### Finding a crystal with a given maximum gap near the Fermi level among antimony-doped crystals

In this exercise, we search 13 antimony-doped crystals for one with a maximum gap near the Fermi level of 0.246 eV, to within 0.050 eV. Each candidate is calculated separately with r2SCAN+rVV10 in the unnamed code. For each candidate, the distance to the site's neighbours is known from earlier calculations, as shown in the table.

```
candidate     crystal structure                      defect  mean distance to neighbours (Å)
ZnCd2Te3                   Imm2  Sb-doped, cell of 30 atoms                            3.021
Mg2SiO4                  spinel  Sb-doped, cell of 56 atoms                            2.303
Ga2Se3                   I4_1md  Sb-doped, cell of 40 atoms                            2.619
ZnAlGaO4                   Imma  Sb-doped, cell of 28 atoms                            2.186
SiO2                      I-42d  Sb-doped, cell of 48 atoms                            1.983
ZnP2                     Pna2_1  Sb-doped, cell of 24 atoms                            2.520
GeSn3O8                    C2/m  Sb-doped, cell of 48 atoms                            2.007
WMoTeSe3                     Cm  Sb-doped, cell of 24 atoms                            2.750
Ag3SeNO3                    R3c  Sb-doped, cell of 32 atoms                            1.917
TiSn3S8                    R-3m  Sb-doped, cell of 48 atoms                            2.568
Ge2Sn4Te3Se3                 Pm  Sb-doped, cell of 24 atoms                            3.074
WSe2                   P6_3/mmc  Sb-doped, cell of 24 atoms                            2.749
Ge2As2Te5                 P-3m1  Sb-doped, cell of 36 atoms                            3.025
```

We pick candidates with one trend in mind. In earlier results for antimony-doped crystals, a larger distance to the site's neighbours mostly came with a smaller maximum gap near the Fermi level.

For Sb-doped Ga2Se3, our first candidate, the calculation gives 1.397 eV.

Too high. Next is Sb-doped Ge2Sn4Te3Se3, whose distance to the site's neighbours is larger, at 3.074 Å. Its result is 0.238 eV.

The result is within the tolerance, and this crystal is the one the search was after.